The task was to set the pressure so that ZnGeN2 (R3m) had a minimum optical phonon frequency of 118.04 cm⁻¹, within 0.50 cm⁻¹. Calculations with PET-OMAD-S+D3(BJ) in UPET 0.3.1 answered it. Runs were possible only at 0, 3, 6 and 12 GPa.

First we tried 6 GPa. That gave 113.07 cm⁻¹. The value lay below the target. One run could not tell us which way to move. At 0 GPa, we got 117.81 cm⁻¹. That met the tolerance. The search was over after two runs.